CS2 (rutile): adjusting pressure to reach a given lattice parameter a

I ask at which pressure the lattice parameter a of CS2 (rutile) reaches 5.2334 Å, within 0.0300 Å, and answer it with HSE06+D3 calculations in VASP. Calculations can be done at 0, 0.5, 1 and 2 GPa and at no other settings.

I start at 0 GPa and obtain 5.4502 Å. So far the result is too high. It is known that pressure usually shortens the lattice parameters. This points me to 1 GPa, and that run gives 5.1050 Å.

The linear estimate through the last two points is 0.63 GPa. Taking the nearest available setting, 0.5 GPa, I obtain 5.2180 Å. With this value inside the tolerance, the search is complete after three runs.

For reference, here are all the runs described so far, in the order they were made.

```
pressure (GPa)	a (Å)
0	5.4502
1	5.1050
0.5	5.2180
```